Searching for a wanted ionisation energy across films that contain indium

Our goal is a crystal with an ionisation energy of 5.225 eV, within 0.050 eV, chosen from 11 films that contain indium. The calculations use PBEsol in Quantum ESPRESSO, and we run them for one candidate at a time. The atomic positions and cell shapes come from an earlier relaxation with PBE.

Here are the candidates together with their band gaps, taken from earlier calculations.

| candidate | crystal structure | film | band gap (eV) |
|---|---|---|---|
| In2Se3(110) | Imm2 | 11.6 Å | 1.193 |
| Y3Sc2InN6(010) | – | 7 Å, Y at the surface | 0.723 |
| ScInN2(11-20) | R-3m | 9.9 Å | 0.384 |
| GaInN2(010) | Pmc2_1 | 5.9 Å | 0.872 |
| In3SbP2(110) | – | 13 Å, Sb at the surface | 0.338 |
| InCuSe2(110) | I-42d | 4.2 Å | 1.211 |
| In2TeC(11-20) | R3m | 8.0 Å | 0.623 |
| InP(110) | zinc blende | 4.2 Å | 1.794 |
| GaInAsP(11-20) | P3m1 | 4.1 Å | 1.850 |
| AlGaInP3(010) | Imm2 | 8.0 Å | 1.202 |
| GaInP2(11-20) | P3m1 | 8.1 Å | 1.613 |

Let us use what is already known about films that contain indium. For these crystals, earlier results show that a larger band gap mostly comes with a higher ionisation energy, and this helps us decide which candidate to try. First we take InCuSe2(110), for which the ionisation energy is 5.347 eV. Since the value exceeds the target, the next candidate should have a smaller band gap. The calculation for In2Se3(110), whose band gap is 1.193 eV, gives 6.026 eV. The result for In2Se3(110) moved away from the target, against the rule of thumb. So the band gap is not all that matters here. We continue the search. Since the value exceeds the target, the next candidate should have a smaller band gap. The calculation for In2TeC(11-20), whose band gap is 0.623 eV, gives 4.920 eV. A linear estimate from the last two results suggests a band gap of about 0.780 eV. Among the crystals still left, Y3Sc2InN6(010) is nearest, at 0.723 eV. Its result is 3.374 eV. With Y3Sc2InN6(010), the value went the wrong way, even though the rule of thumb suggested otherwise. This shows that the band gap alone does not decide the result. The search goes on. Since the value is too low, a crystal with a larger band gap is chosen next. This is GaInN2(010), with 0.872 eV, and it gives 5.239 eV. The calculation for GaInN2(010) gives 5.239 eV, which is close enough to 5.225 eV. We are done after five runs.